Among 12 crystals that contain gallium, we look for an effective hole mass of 0.16 mₑ, allowing 0.02 mₑ. Candidates are calculated one after another with r2SCAN in GPAW.

The table below lists the band gap for every candidate, taken from earlier calculations.

```
candidate     structure  band gap (eV)
LiGaSe2           I-42d            2.7
GaBSbAs             R3m            0.9
Ga3InCd2S8           C2            1.5
AlGa5N6            P31m            2.7
AlGa3SbP3           R3m            0.9
Al2Ga2AsP3           Pm            1.6
NaGaSe2           I-42d            2.4
AlGa2SbAs2           Cm            1.1
GaInHgSe4           I-4            1.3
Ga2CdS4             I-4            2.8
AlGa2N3          P6_3mc            3.0
AlGaCu2Se2S2         C2            1.3
```

Earlier results for crystals that contain gallium show that those with a larger band gap mostly have a larger effective hole mass, which guides our choice among them.

1. We start with AlGa5N6, which gives 0.49 mₑ.
2. To bring the value down, the search moves to a smaller band gap and takes AlGa2SbAs2 (1.1 eV), which gives 0.15 mₑ.

With this result the crystal meets the target of 0.16 mₑ, and we stop after two runs.